Setting the change in volume per atom of AlB3PN3 (Imm2) through the pressure

Here is the question. At which pressure does the change in volume per atom of AlB3PN3 (Imm2) reach −8.6 %, within 0.3 %? We answer it with GFN1-xTB calculations in tblite. There are runs at 1.5, 3, 4.5 and 6 GPa. Those are the only settings we can use.

At 1.5 GPa, the first run gives −3.7 %. With the extreme setting yielding an excessive value in the first run, the remaining candidates all lie on a single side. The subsequent calculation at 4.5 GPa returns −8.4 %. This meets the target −8.6 % within the tolerance. No more runs are needed.